### The band gap of crystals that contain tin: a screening

This search goes through 16 crystals that contain tin to find a band gap of 1.35 eV, within 0.10 eV. We calculate the band gap with MS2 in GPAW for one crystal at a time. A relaxation with PBEsol precedes these calculations and supplies the structures.

The following table shows the mean atomic mass, known in advance for every candidate.

```
candidate,structure,mean atomic mass (u)
HfSi2SnO8,I-4m2,40
GeSn,NiAs type,96
SnSiO4,P-4m2,35
GaCo3SnS2,R-3m,61
Si2Ge2SnC,P3m1,55
CuSn4,Ccce,108
GeSnTeS,R3m,88
GeSnO3,cubic perovskite,48
SrSn2O3,P2_1/m,62
Si2GeSnO8,Pmmm,31
SiGeSn6,P-4m2,102
ZnSnSe2,R-3m,86
GeSnO4,Cmmm,43
HfTiSn2O8,P-1,49
CeAuSn,P6_3mc,152
Au2PtSn,Heusler,177
```

Earlier results for crystals that contain tin guide the search. In these crystals, the band gap is mostly smaller when the mean atomic mass is higher.

Starting with HfSi2SnO8, we find a band gap of 3.41 eV. Since the value is too high, we choose CuSn4, with a higher mean atomic mass of 108 u. The calculation gives 0.00 eV. A straight line through the last two results puts the target at a mean atomic mass of about 81 u. Among the crystals left, ZnSnSe2 comes nearest with 86 u, and it gives 0.00 eV. Since the value is too low, we choose GeSnO4, with a lower mean atomic mass of 43 u. The calculation gives 1.32 eV. So the search ends here, with the crystal it looks for.